Finding a target mean nearest-neighbour distance among crystals of space group P3m1

Among 12 crystals of space group P3m1, we looked for one with a mean nearest-neighbour distance of 2.550 Å, within 0.030 Å. The mean nearest-neighbour distance was calculated with PBE in Quantum ESPRESSO 7.5, candidate by candidate.

For each candidate, the mean atomic mass was known in advance. The table gives it.

```json
[
  {"candidate": "Y3Sc2InN6", "mean atomic mass (u)": 46},
  {"candidate": "Ge2Pb3C", "mean atomic mass (u)": 130},
  {"candidate": "WGeC2", "mean atomic mass (u)": 70},
  {"candidate": "Cd3HgSeS3", "mean atomic mass (u)": 89},
  {"candidate": "AlGa2AsP2", "mean atomic mass (u)": 51},
  {"candidate": "NiPdGe", "mean atomic mass (u)": 79},
  {"candidate": "La3Sc2InN6", "mean atomic mass (u)": 59},
  {"candidate": "RuMo", "mean atomic mass (u)": 99},
  {"candidate": "NbRuN2", "mean atomic mass (u)": 55},
  {"candidate": "Si3Ge", "mean atomic mass (u)": 39},
  {"candidate": "Hg3Te2Se", "mean atomic mass (u)": 156},
  {"candidate": "ZnHgSe2", "mean atomic mass (u)": 106}
]
```

Earlier results for crystals of space group P3m1 showed a pattern. Those with a higher mean atomic mass mostly had a larger mean nearest-neighbour distance. This guided the choice.

NbRuN2 was calculated first. The mean nearest-neighbour distance was 1.987 Å.

The value fell short, so we moved to a higher mean atomic mass. Ge2Pb3C, at 130 u, gave 2.554 Å.

That was within the tolerance, so this crystal was the one sought. No more crystals were tried.